### Finding a crystal with a set work function among films that contain germanium

Among 12 films that contain germanium, we look for one with a work function of 4.79 eV, within 0.02 eV. The work function is calculated with PBEsol in VASP for one candidate after another.

We start from values of mean nearest-neighbour distance that were already calculated for every candidate:

```
candidate      crystal structure    film  mean nearest-neighbour distance (Å)
Si5Ge3C2(100)              I-4m2   7.2 Å                                 2.13
MnCoGe2(100)                C2/m   5.5 Å                                 2.40
AgIrGe2(100)              Pmn2_1   5.5 Å                                 2.45
NiIrSiGe(110)               Pmm2   4.5 Å                                 2.38
NiPtSiGe(100)             Pmn2_1   3.5 Å                                 2.36
VGe2Sb(11-20)                R3m   5.5 Å                                 2.51
FeGe2(101)                I4/mcm   7.5 Å                                 2.42
CoNiSiGe(110)               Pmm2   6.7 Å                                 2.32
Mn2CoGe(110)               F-43m   4.0 Å                                 2.46
Ru2SiGe(001)                P2_1   4.8 Å                                 2.42
TiSiGe(100)                 C2/m  13.7 Å                                 2.53
Pt2SiGe(100)                Pmma   9.8 Å                                 2.45
```

Among films that contain germanium, a larger mean nearest-neighbour distance has mostly gone together with a smaller work function in earlier results, and this guides our choice.

Starting with TiSiGe(100), we obtain 4.26 eV.

Too low, then, and so the next candidate should have a smaller mean nearest-neighbour distance. We take CoNiSiGe(110) (2.32 Å) and find 4.80 eV.

This value is within the tolerance, so this crystal is the one we wanted.